We want the biaxial strain in the (001) plane at which Al2CdSe4 (I-4) has a density of 4.367 g/cm³, with a tolerance of 0.004 g/cm³. Each run is an r2SCAN calculation in VASP. For this question, the set of allowed settings is fixed: -0.8, 0, +0.8 and +1.6 %.

The first setting tried is 0 %, which gives 4.393 g/cm³. The next run uses +1.6 % and gives 4.340 g/cm³. This choice follows from two facts: the value so far is too high, and stretching a crystal usually lowers its density.

A linear estimate from the last two runs puts the target near +0.78 %. We use the closest available setting, +0.8 %. It gives 4.365 g/cm³. No further runs are needed, because this value is within the tolerance. In total, the search took three runs.